Among 10 crystals that contain rubidium, we want one with a band gap of 6.3 eV, give or take 0.2 eV. The calculations use PBEsol in the unnamed plane-wave code and treat one candidate per run.

The table below lists the formation energy of every candidate, as known from earlier calculations.

```
candidate     structure  formation energy (eV/atom)
RbSbF6              R-3                      -2.566
ThRb2F6           P-62m                      -3.601
RbAg2I3            Cmcm                      -0.793
Cs5RbCl6          P-3m1                      -2.019
RbK2Nb3O9          P3m1                      -2.577
RbFeBr4          P4/mmm                      -0.927
Rb2Ag2SiGeO6         C2                      -1.550
Rb2AgPdF6         Fm-3m                      -1.885
RbCOF3           P2_1/c                      -2.066
RbSr2AsBr2        P-6m2                      -1.621
```

Among crystals that contain rubidium, a higher formation energy has mostly gone with a smaller band gap in earlier results, and the search uses this to choose the next candidate. The search begins with Cs5RbCl6, whose band gap is 4.9 eV. Since the value is too low, we pick RbSbF6, whose formation energy is lower at -2.566 eV/atom. The calculation gives 5.1 eV. That is too low, so the next candidate has a lower formation energy: RbK2Nb3O9, with -2.577 eV/atom. It gives 2.3 eV. The result for RbK2Nb3O9 does not follow the rule of thumb and moves away from the target. We keep in mind that the formation energy is not the only factor and go on. Since the value is too low, we pick ThRb2F6, whose formation energy is lower at -3.601 eV/atom. The calculation gives 6.4 eV. This is the crystal the search was looking for.